The target is a minimum direct gap of 1.995 eV for MoS2 (single layer), with a tolerance of 0.030 eV. We vary the biaxial strain in its plane and calculate each setting with HSE06@PBE in GPAW. The crystal structures had been relaxed with PBEsol before these calculations. We can run the calculation at -2.4, -1.2, 0, +1.2 and +2.4 %, and at no other setting.

A first run at 0 % yields 2.330 eV. The value is above the target. With only one point we cannot tell the direction, so we try -2.4 % next and get 2.702 eV. From the last two runs, a linear estimate gives about +2.2 %. At +2.4 %, the nearest available setting, the result is 2.006 eV. This is within the tolerance, so the search ends here.